Finding the right strain along [0001] under uniaxial stress for a chosen volume per atom in Ga3InN4 (P3m1)

We look for the strain along [0001] under uniaxial stress that gives Ga3InN4 (P3m1) a volume per atom of 12.633 Å³, within 0.010 Å³. Each run is a MACE-MPA-0 calculation in MACE. Runs were possible at a fixed set of settings only. These were -2.4, -1.6, -0.8 and 0 %.

The first run is at 0 %. It gives 12.669 Å³.
The search tries −0.8 % next and gets 12.605 Å³. The reason for this choice is simple. The value was too high, and stretching a crystal usually gives it more volume.
Between −0.8 % and 0 % there are no other settings to try. Their results fall on either side of 12.633 Å³, but neither is close enough. The nearer one is −0.8 %, which gives 12.605 Å³. A straight line between the two results crosses the target at about −0.45 %.